Finding the pressure that sets the mean nearest-neighbour distance of LaLuO3 (P3m1)

For LaLuO3 (P3m1), the pressure is changed until the mean nearest-neighbour distance is 2.28 Å, within 0.01 Å. All runs are done with PET-OMat-S in UPET. Only the values 0, 4, 8 and 16 GPa can be sampled in the calculations.

The starting point is 8 GPa. It gives 2.25 Å. The value is too low at this point. We moved to 0 GPa, since pressure usually brings the atoms closer together. The new value is 2.28 Å. The value is within the tolerance. No further runs are needed. The search took two runs.